We searched for the biaxial strain in its plane that brings the minimum direct gap of CdI2 (single layer) to 2.490 eV within 0.004 eV, using LDA in FLEUR MaX-R8.1. Structures were relaxed beforehand with PBEsol. Runs are available only at -3, -1.5, 0, +1.5 and +3 %.

First result: 2.550 eV, at 0 %.
This exceeds the target, but a single run cannot show the direction. At -3 %, the second run yields 2.491 eV.
That is within tolerance, so no further run is needed. The search took two runs.